**Finding the biaxial strain in the (100) plane that gives TiO2 (I4_1/amd) the density we want**

So, for TiO2 (I4_1/amd): which biaxial strain in the (100) plane brings its density to 3.74 g/cm³, to within 0.01 g/cm³? We'll work it out with r2SCAN, using the unnamed plane-wave code. We can only run it at -1.5, 0, +1.5 and +3 %, so those are the settings to pick from.

We start at 0 % and get 3.88 g/cm³. The value so far is too high, and we know that stretching a crystal usually lowers its density. That points us to +1.5 %, which gives 3.81 g/cm³. A linear estimate based on the last two runs says about +3.0 %. The nearest setting we have is +3 %, giving 3.75 g/cm³. This result meets the target within the tolerance, and with three runs made, we're finished.